Finding the biaxial strain in the (0001) plane that gives HfMoN2 (P-6m2) a chosen density

We searched for the biaxial strain in the (0001) plane that gave HfMoN2 (P-6m2) a density of 10.4 g/cm³, within 0.1 g/cm³. The calculations used PBEsol in Quantum ESPRESSO. Runs were possible only at -4.5, -3, -1.5 and 0 %.

First we tried 0 %. That gave 10.2 g/cm³.

Stretching a crystal usually lowers its density. The value so far was too low, so this fixed the side to search. We ran -1.5 % and obtained 10.4 g/cm³. That met the tolerance. The search was over after two runs.